Volume per atom of Si3GeO8 (Immm) versus biaxial strain in the (010) plane: search for a target value

For Si3GeO8 (Immm), the biaxial strain in the (010) plane giving a volume per atom of 8.781 Å³ (within 0.020 Å³) is determined by rigid-ion Morse calculations in LAMMPS 22 Jul 2025. The available settings are limited to -1.5, 0, +1.5 and +3 %.

The first run, at 0 %, gives 8.620 Å³.

The current value is too low, and stretching a crystal usually gives it more volume. The search therefore moves to +3 %, which yields 8.940 Å³.

A straight line through the two latest results meets the target near +1.5 %, so +1.5 % is run next. It gives 8.777 Å³.

This is within tolerance of the target, 8.781 Å³, and the search ends after three runs.